Using PBE+D3 in VASP 6.6.1, I compute the minimum direct gap of one candidate after another among 9 crystals of three elements until one is at 1.033 eV to within 0.100 eV. I used structures relaxed beforehand with PBEsol.

Candidates with their mean atomic mass, known in advance:

| candidate | mean atomic mass (u) |
|---|---|
| GaPO4 (C222_1) | 27.4 |
| Ge3SnO8 (Cmmm) | 38.7 |
| Al3Ga2P5 (C2) | 37.5 |
| SnPI (Cm) | 92.2 |
| Li2GeO3 (Cmc2_1) | 22.4 |
| MgSiN2 (R3m) | 20.1 |
| GeSnO4 (Cmmm) | 42.6 |
| Zn3CdTe4 (Pm) | 102.4 |
| AlBP2 (R3m) | 24.9 |

Earlier results for crystals of three elements show that those with a higher mean atomic mass mostly have a smaller minimum direct gap. I use this to choose the next candidate.

First run: GaPO4, with a minimum direct gap of 4.608 eV. That is too high, so next is a crystal with a higher mean atomic mass: Zn3CdTe4, at 102.4 u. It gives 1.081 eV. Close enough to 1.033 eV. This is the one.